Searching among crystals of space group C2/m for a crystal with a set net spin moment per atom

The task is to find, among 13 crystals of space group C2/m, one with a net spin moment per atom of 1.8 μB to within 0.1 μB. I run r2SCAN in VASP for one candidate after another. I took the structures from an earlier relaxation with PBEsol.

I list below the known density of states near the Fermi level of the candidates, as obtained in earlier calculations.

| candidate | DOS within 0.2 eV of the Fermi level (states/eV per atom) |
|---|---|
| Nb2Co7 | 1.17 |
| Ta4Cr2N3 | 0.49 |
| Co3Se4 | 0.49 |
| Mn2CoIr | 1.07 |
| Ti3Cr2N5 | 0.33 |
| NiPd | 1.10 |
| V3S4 | 0.28 |
| Mn2Fe2Co | 0.87 |
| MnCrB8 | 0.10 |
| Fe6Ru | 0.67 |
| Sr2NbRuO6 | 0.30 |
| TaFeSi2Pb2 | 0.46 |
| FeRuBi2O6 | 0.34 |

Among crystals of space group C2/m, a higher density of states near the Fermi level has mostly gone with a larger net spin moment per atom in earlier results, and this guides my choice.

I start with V3S4, which gives 0.3 μB.

The result is below the target. Next is Mn2CoIr, with a higher density of states near the Fermi level of 1.07 states/eV per atom, which gives 1.8 μB.

With this crystal the search is complete after two runs.